**Finding the biaxial strain in the (001) plane that gives TiTa3Co8 (P-4m2) a chosen density**

This section looks for the biaxial strain in the (001) plane that gives TiTa3Co8 (P-4m2) a density of 12.11 g/cm³, allowing a tolerance of 0.02 g/cm³. The calculations were carried out with PET-OMat-S in UPET. Because the available runs cover just -3, -2, -1 and 0 %, the question can only be answered to the resolution of these settings.

A first run was made at 0 %, and the result is 11.74 g/cm³. It is known that stretching a crystal usually lowers its density. As the result up to this point was too low, this pointed towards -1 %, which gave 11.87 g/cm³. A linear estimate from the last two runs puts the target at roughly -2.8 %, so the next run was at -3 %, the closest setting available. It gives 12.12 g/cm³. This is close enough to 12.11 g/cm³ to meet the tolerance, and so the search ended.